The task is to find, among 10 crystals that contain erbium, one whose net spin moment per atom is 0.99 μB to within 0.02 μB. Each candidate is calculated in turn with r2SCAN in VASP 6.6.1. Before these calculations, the structures had been relaxed with PBEsol, which is not the method used for the values here.

Before starting, it helps to look at what is already known. The density of states near the Fermi level of each candidate has been calculated before and is given below.

```
candidate              DOS within 0.2 eV of the Fermi level (states/eV per atom)
ErCuSn (half-Heusler)                                                       2.36
ErNi4Au (F-43m)                                                             1.56
ErCoAgB2 (I-4m2)                                                            1.44
ErAg4Re (F-43m)                                                             0.95
ErVO4 (I-4m2)                                                               0.86
ErHfC4 (Pmmm)                                                               0.44
ErGa3 (Cu3Au type)                                                          1.99
ErTaO4 (I-4m2)                                                              0.88
ErYInCd (F-43m)                                                             1.42
ErScC4 (Pmmm)                                                               0.43
```

Earlier results for crystals that contain erbium suggest a trend: a higher density of states near the Fermi level usually comes with a larger net spin moment per atom. The choice of candidates follows this trend.

The search starts at ErGa3, and the net spin moment per atom we obtain is 0.68 μB.

The result is below the target, so the next candidate should have a higher density of states near the Fermi level. We take ErCuSn, whose density of states near the Fermi level is 2.36 states/eV per atom, and get 0.98 μB.

This result agrees with 0.99 μB within the tolerance, and the search ends with this crystal after two runs.